# A search among films with (100) faces for a crystal with a given band gap

This search looks among 10 films with (100) faces for one whose band gap is 0.8 eV within 0.2 eV, calculating candidates one by one with PBE in VASP.

The candidates and their mean nearest-neighbour distances, known from earlier calculations, are listed below.

```
candidate       crystal structure                     film  mean nearest-neighbour distance (Å)
Al3InO6(100)                    –  12 Å, In at the surface                               1.8151
SiO2(100)                  rutile                    4.2 Å                               1.7044
Na2Au(100)                 I4/mcm                   11.1 Å                               2.9508
Na2HgO2(100)               I4/mmm                    6.9 Å                               2.0780
NbWMo(100)                   Fmm2                    8.0 Å                               2.5986
LaNi2B2C(100)              I4/mmm                    5.7 Å                               1.8616
HfO2(100)                  Pca2_1                    5.3 Å                               1.9921
AlIn2AsP2(100)               Imm2                    4.2 Å                               2.4121
ZnHg4Te5(100)               I-4m2                    9.3 Å                               2.7623
TaPd3(100)                 I4/mmm                    7.9 Å                               2.6593
```

For films with (100) faces, earlier results indicate that the band gap is mostly smaller where the mean nearest-neighbour distance is larger, and the search made use of this.

For the first candidate, Na2Au(100), the calculation gives 0.0 eV. To raise the result, we choose a crystal with a smaller mean nearest-neighbour distance, ZnHg4Te5(100) at 2.7623 Å, which gives 0.7 eV. This is the crystal that was sought, and the search ends here.